The question is which of 12 crystals of four elements has a mean nearest-neighbour distance of 2.1118 Å, within 0.0300 Å. We calculate the mean nearest-neighbour distance one candidate at a time, with HSE06 in the unnamed plane-wave code.

The mean atomic mass is already known for each candidate, as listed below.

```
candidate	structure	mean atomic mass (u)
ZrHfTi2Si4	Pm	60
Nb3VCN3	P3m1	48
Y3Si5N9O	Pbcm	31
Ba2Al3FeO8	P3	39
Ta2RuCN2	Pm	84
TiMoCN	P4mm	42
NiAuPd4Sn2	Pmmm	115
BaSrCu2Ge6	Amm2	79
Mg2SiGeO6	C2/m	25
SrTiNiAs2	I-4m2	69
AlCu2BS4	I-4	37
BaSrHf2O6	Imm2	68
```

We are guided by earlier results for crystals of four elements, in which those with a higher mean atomic mass mostly show a larger mean nearest-neighbour distance. For NiAuPd4Sn2, the first candidate, the mean nearest-neighbour distance is 2.7799 Å. That is too high, so we turn to a crystal with a lower mean atomic mass: ZrHfTi2Si4, whose mean atomic mass is 60 u. It gives 2.5219 Å. Since the value is too high, we pick a candidate with a lower mean atomic mass. That is Mg2SiGeO6, at 25 u, which yields 1.8661 Å. That is too low, so we turn to a crystal with a higher mean atomic mass: TiMoCN, whose mean atomic mass is 42 u. It gives 2.1092 Å. That matches the target of 2.1118 Å, so this crystal is the one sought.